### Matching a wanted maximum zone-centre phonon frequency without LO shift within crystals of space group Cmmm

Using UPET 0.3.1 with PET-OMat-S, we calculate the maximum zone-centre phonon frequency without LO shift of 13 crystals of space group Cmmm one by one until one comes to 231.9 cm⁻¹, within 30.0 cm⁻¹.

The table lists the volume per atom for each candidate, taken from earlier calculations.

| candidate | volume per atom (Å³) |
|---|---|
| CoAg | 14.687 |
| Pb4TeSeS2 | 30.015 |
| ZrCr3N4 | 9.811 |
| Ge4SeS3 | 20.790 |
| NiCuF4 | 11.559 |
| GaIn3 | 25.276 |
| Nb3VO8 | 12.076 |
| Ti3TaO8 | 11.080 |
| Fe5Co4Ni | 11.481 |
| WMoO6 | 15.410 |
| NbCrO4 | 11.392 |
| MoTeO4 | 13.267 |
| MgTa2O6 | 11.806 |

The choice is guided by earlier results for crystals of space group Cmmm: where the volume per atom is larger, the maximum zone-centre phonon frequency without LO shift is mostly lower.

The first result, for Nb3VO8, is 704.6 cm⁻¹. To bring the value down, the next candidate has a larger volume per atom. This is Ge4SeS3 at 20.790 Å³, giving 207.9 cm⁻¹. This crystal falls within the tolerance and is therefore the match. The search took two runs.